Finding the thickness of a film with (100) faces that gives NiCu (C2/m) the wanted density of states near the Fermi level

What we want is the thickness of a film with (100) faces at which NiCu (C2/m) has a density of states near the Fermi level of 1.171 states/eV per atom, give or take 0.006 states/eV per atom. To find it, we run PBEsol calculations in Quantum ESPRESSO 7.5. Our options for the calculation are 4, 8.1, 12.1 and 16.2 Å. Any answer has to be one of these.

First we try 16.2 Å, which gives 1.107 states/eV per atom. Because the first run used an extreme setting and undershot, every remaining candidate lies on the same side. Next up is 12.1 Å, and it comes out at 1.129 states/eV per atom. Still short of the target after that step, so the next run goes further, to 4 Å. It gives 1.225 states/eV per atom. So the target lies between the results at 4 Å and 12.1 Å, and we try 8.1 Å, in between. That gives 1.169 states/eV per atom. So we are within the tolerance of the target and can stop here.